## The elastic constant C11 of crystals with the rock-salt structure: a targeted search

The aim is to find, among 10 crystals with the rock-salt structure, a crystal whose elastic constant C11 is 284.0 GPa to within 10.0 GPa. Candidates were calculated one after another using PBE in CP2K 2026.2.

Earlier calculations provide the mean nearest-neighbour distance for every candidate, as given in the following table.

```
candidate,mean nearest-neighbour distance (Å)
NbP,2.5402
LaTe,3.2518
SnAs,2.9183
LuSe,2.8211
HfAs,2.7108
SrS,3.0444
TlI,3.5592
HfP,2.6154
WC,2.1835
CdO,2.3946
```

In earlier results for crystals with the rock-salt structure, crystals with a larger mean nearest-neighbour distance have mostly shown a lower elastic constant C11. This observation is used to choose among the candidates.

For HfP, the first candidate, the calculated elastic constant C11 is 361.7 GPa. The next candidate is LuSe, selected for its larger mean nearest-neighbour distance of 2.8211 Å, since the previous value was too high. Its result is 206.3 GPa. Linear estimate from the last two results: a mean nearest-neighbour distance of about 2.7183 Å. The closest remaining candidate is HfAs, at 2.7108 Å. It gives 311.7 GPa. With three runs completed, the search is closed without a result. The wanted crystal is expected to have a mean nearest-neighbour distance somewhere between 2.7108 Å and 2.8211 Å, according to the results and the rule followed throughout, and no untried candidate meets this condition. The closest value was 311.7 GPa, found for HfAs.